Here is a search problem. For SnSe2 (single layer), at which biaxial strain in its plane does the electron affinity come to 5.182 eV within 0.010 eV? The runs use HSE06 in VASP 6.6.1. Keep in mind that the geometries come from an earlier relaxation with PBEsol. Only the settings -1.5, 0, +1.5 and +3 % are open to us, so we work with these.

We start at +1.5 %. The result is 5.105 eV. Too low so far. To see which way the value moves, we make a second run at +3 %, which gives 5.182 eV. We are within the tolerance now, and the search stops.